For Si3N4 (P6_3/m), the strain along [0001] under uniaxial stress is varied until the minimum direct gap reaches 4.38 eV within 0.01 eV. Each run is a PBE calculation in FLEUR. Results are available for -0.5, 0, +0.5 and +1 %, and nowhere in between.

A first calculation at +1 % yields 4.31 eV. Starting from an end of the range produced a value that was too low, so all remaining candidates lie on one side. Next in line is 0 %, with a result of 4.45 eV. Drawing a straight line through the last two results puts the target near +0.50 %. The closest setting on offer, +0.5 %, gives 4.38 eV. The run at +0.5 % meets the target with 4.38 eV. In total, three runs were needed.